The question here is at which biaxial strain in the (0001) plane the strain normal to the plane of Cd2TeSe (R3m) reaches 1.1 %, within 0.2 %. We answer it with PET-OMat-S+D3(BJ) calculations in UPET. The available settings are limited to -2.4, -1.2, +1.2 and +2.4 %.

Starting at +2.4 %, the result is -2.0 %. Our current value is too low, and a crystal that is stretched in a plane usually gets thinner across it. The search therefore moves to +1.2 %, which gives -1.0 %.

A linear estimate from the last two runs points to about -1.3 %. The nearest setting we can use is -1.2 %, and it gives 1.1 %. That is within the tolerance, so the search ends here.